## Adjusting biaxial strain in the (010) plane to reach a set minimum direct gap for Cs2S3 (Cmc2_1)

Search over the biaxial strain in the (010) plane for Cs2S3 (Cmc2_1), target minimum direct gap 1.723 eV, tolerance 0.005 eV. Method r2SCAN+rVV10, program VASP. Geometries come from an earlier relaxation with PBEsol. Settings that can be run are limited to -2, -1, 0, +1 and +2 %.

First run at +1 %: 1.673 eV.

The value is below the target, and the direction is not yet known. Second run at -1 % gives 1.722 eV.

The target was 1.723 eV, and this result is within tolerance. Done.